Which of 15 films with (100) faces has an ionisation energy of 6.15 eV, within 0.20 eV? The ionisation energy is calculated for one candidate at a time with PBEsol in SIESTA. All calculations start from geometries previously relaxed with PBE. Earlier calculations provide the band gap for every candidate, as given in the following table.

| candidate | crystal structure | film | band gap (eV) |
|---|---|---|---|
| Zn4CdSe5(100) | I-4m2 | 6.2 Å | 1.832 |
| Sr4Bi2O(100) | I4/mmm | 5.1 Å | 1.054 |
| SrCaTi2O6(100) | I-42m | 8.2 Å | 2.377 |
| ZrHfO4(100) | Pmmn | 3.6 Å | 3.634 |
| ZrO2(100) | Pca2_1 | 10.6 Å | 3.644 |
| Si3Ge(100) | C2 | 10.1 Å, H-capped | 0.331 |
| La4Se3N2(100) | Pnnm | 14.4 Å | 0.696 |
| Ba2PdO3(100) | Immm | 3.9 Å | 0.508 |
| TaNbO5(100) | Pmn2_1 | 5.8 Å | 2.136 |
| ScAl2Ga3N6(100) | – | 10 Å, Sc at the surface | 2.285 |
| CaMgH4(100) | P2_1/m | 11.5 Å | 2.432 |
| ZrGeO4(100) | I-4m2 | 3.9 Å | 3.017 |
| SrSnO3(100) | Pnma | 8.7 Å | 1.236 |
| In3SbAs2(100) | Imm2 | 8.9 Å | 0.827 |
| Sr2ZrTiO6(100) | I4/m | 8.5 Å | 2.807 |

For films with (100) faces, previous results indicate that the ionisation energy is mostly higher where the band gap is larger. The choice of candidates is guided accordingly.

For the first candidate, In3SbAs2(100), the ionisation energy comes out as 4.78 eV. The value lies below the target. Moving to a larger band gap, the next choice is Zn4CdSe5(100) (band gap: 1.832 eV), with the result 5.70 eV. A linear estimate places the target at a band gap of about 2.324 eV. The closest remaining choice, ScAl2Ga3N6(100) with 2.285 eV, returns 4.32 eV. Against expectation, ScAl2Ga3N6(100) gives a value further from the target. Band gap evidently does not decide the outcome alone, and the search proceeds. Since the value falls short of the target, the next candidate has a larger band gap. This is ZrHfO4(100) (3.634 eV), which yields 6.12 eV. Since the value is sufficiently close to the target of 6.15 eV, this is the crystal that was being looked for. The search required four runs.